## Finding the thickness of a hydrogen-capped film with (111) faces that gives Ge (diamond) a target electron affinity

The question is which thickness of a hydrogen-capped film with (111) faces brings the electron affinity of Ge (diamond) to 4.050 eV within 0.007 eV. I calculate this with PBEsol in Quantum ESPRESSO. My calculations cover 6.6, 9.9, 13.1 and 16.4 Å and nothing else.

The first run, at 16.4 Å, gives 4.104 eV. At the extreme setting used first, the computed value is too high. The remaining settings lie on a single side, and 9.9 Å is taken next. It gives 4.050 eV. That is close enough to the target of 4.050 eV, and the search ends here.